At what share of Si replaced by V does the density of ZrRuSi (P-62m) reach 7.860 g/cm³, to within 0.020 g/cm³? We answer this with calculations using PBE in the unnamed code. The setting cannot be varied freely here, because results can be obtained at 0, 33.3, 66.7 and 100 % and at no other values.

Our first run is made at 100 %, and it gives 7.966 g/cm³. The value from the first run, made at an extreme setting, is too high. Because no setting lies further out on that side, the search must turn toward the others, and the next run, with 66.7 %, gives 7.850 g/cm³. That is close enough to 7.860 g/cm³ to meet the tolerance, and the search is therefore finished.